### Screening crystals that contain molybdenum for a particular elastic constant C11

One at a time, 11 crystals that contain molybdenum are examined with PBEsol in the unnamed code to find a crystal whose elastic constant C11 comes to 348.78 GPa, within 10.00 GPa.

The following table gives the formation energy for every candidate, taken from earlier calculations.

\begin{tabular}{lr}
\hline
candidate & formation energy (eV/atom) \\
\hline
WMoC (P3m1) & -0.09 \\
CoRuMo2 (P4/mmm) & 0.05 \\
MoB (I4\_1/amd) & -0.57 \\
HfWMoC3 (P3m1) & -0.29 \\
NbMo3 (P4/mmm) & -0.09 \\
Nb2Mo2CN3 (P3m1) & -0.78 \\
NbMo3N4 (P-6m2) & -0.77 \\
Ta5CoMo4 (P4/mmm) & -0.17 \\
TaNb2MoC2 (P3m1) & -0.50 \\
NbMoSi4 (P4/mmm) & -0.58 \\
AlCu2Mo3 (P4/mmm) & 0.12 \\
\hline
\end{tabular}

Earlier results for crystals that contain molybdenum show that those with a higher formation energy mostly have a lower elastic constant C11, and this guides the choice among the candidates.

1. The first candidate is HfWMoC3, whose elastic constant C11 comes out as 563.11 GPa.
2. Since the value is too high, the next candidate should have a higher formation energy. AlCu2Mo3, with 0.12 eV/atom, gives 347.68 GPa.

That matches the target of 348.78 GPa, so this crystal is the one being looked for.